The question is which of 14 crystals that contain cadmium has an effective hole mass of 2.80 mₑ, within 0.09 mₑ. The effective hole mass is calculated for one candidate at a time with LDA in CP2K. The atomic positions and cell shapes were taken from a prior PBEsol relaxation.

Here is the band gap for each candidate, taken from earlier calculations:

| candidate | structure | band gap (eV) |
|---|---|---|
| Cd2Si2Sb3P | C2 | 0.4 |
| ZnCd3SeS3 | Ima2 | 0.7 |
| MgZn7Cd2Te10 | Pm | 0.9 |
| Ga4CdSnO8 | F-43m | 0.4 |
| Mg3CdO4 | Pm | 1.6 |
| Cd2SeSO8 | Amm2 | 2.0 |
| Cd4SiGeO8 | P3m1 | 0.9 |
| Zn4Cd2Hg2P4BrCl3 | Fmm2 | 1.2 |
| Ti2CdSnO6 | R3 | 1.4 |
| ZnCdSn2O6 | R3 | 1.1 |
| ZnCd3Te4 | P3m1 | 0.7 |
| NaLaZn2Cd2P4 | Pm | 0.6 |
| Zn3Cd2Se2S3 | R3m | 1.0 |
| Cd3SeS2 | P31m | 0.7 |

In crystals that contain cadmium, the band gap and effective hole mass have tended to move together in earlier results: a larger band gap mostly means a larger effective hole mass. That guides the search.

1. Starting with Ga4CdSnO8, the calculated effective hole mass is 1.04 mₑ.
2. This is too low. Going to a larger band gap leads to Ti2CdSnO6, at 1.4 eV, which gives 2.74 mₑ.

This crystal matches the target within tolerance, which ends the search.